Here we search among 10 crystals with the wurtzite structure for a minimum direct gap of 2.889 eV. A result within 0.200 eV counts as a match. We calculate the candidates one after another with SCAN in GPAW 26.7.0. These calculations did not relax the structures themselves. The structures had already been relaxed with PBEsol.

The following table gives the mean atomic mass of each candidate. These values are known before the search begins.

```
candidate,mean atomic mass (u)
MgO,20.15
BN,12.41
AlN,20.49
CdTe,120.00
SiSn,73.40
CdS,72.23
GaN,41.87
ZnSe,72.18
ZnS,48.72
ZnTe,96.49
```

Earlier results for crystals with the wurtzite structure show that those with a higher mean atomic mass mostly have a smaller minimum direct gap. We can use this to guide our choice among the candidates. First we take ZnSe, for which the minimum direct gap is 1.875 eV. Since the value is too low, a crystal with a lower mean atomic mass is chosen next. This is ZnS, with 48.72 u, and it gives 2.786 eV. This lies close enough to 2.889 eV, so the search ends with this crystal after two runs.